The minimum optical phonon frequency of crystals of four elements: a search for a target value

The task is to find a crystal with a minimum optical phonon frequency of 118 cm⁻¹ among 12 crystals of four elements. A result within 3 cm⁻¹ counts. We run PBEsol in Quantum ESPRESSO, one candidate at a time. We already know the volume per atom of every candidate from earlier calculations. Here they are.

```
candidate	structure	volume per atom (Å³)
Mg4SiSnO8	F-43m	10.416
PbBiClO2	Cmcm	19.203
Al4SbAs2P	R3m	23.707
AlGa2As2P	I-4m2	21.862
NbCu3Te3Se	R3m	24.351
AlInSbP	Pmm2	26.927
Ba2ZnWO6	Fm-3m	13.286
MgScGaO4	R3m	11.190
GaIn4As4P	I-4m2	26.488
CaMgZnO3	P3m1	13.518
MgPbSeS	R3m	22.883
Al2BAsP2	P3m1	18.196
```

We can use a trend seen in crystals of four elements. Those with a larger volume per atom mostly have a lower minimum optical phonon frequency. We start with NbCu3Te3Se. The result is 62 cm⁻¹. With the result below the target, the search moved to CaMgZnO3, whose volume per atom is smaller at 13.518 Å³, and obtained 59 cm⁻¹. Against expectation, CaMgZnO3 moved us away from the target. The volume per atom does not settle everything. We continue the search. To bring the value up, the next candidate has a smaller volume per atom: Mg4SiSnO8 (10.416 Å³). The result is 162 cm⁻¹. Fit a straight line to the last two points. The target falls at a volume per atom of roughly 11.741 Å³. We pick MgScGaO4 (11.190 Å³), the nearest one left. We get 120 cm⁻¹. We have found the crystal we were looking for. The search is over.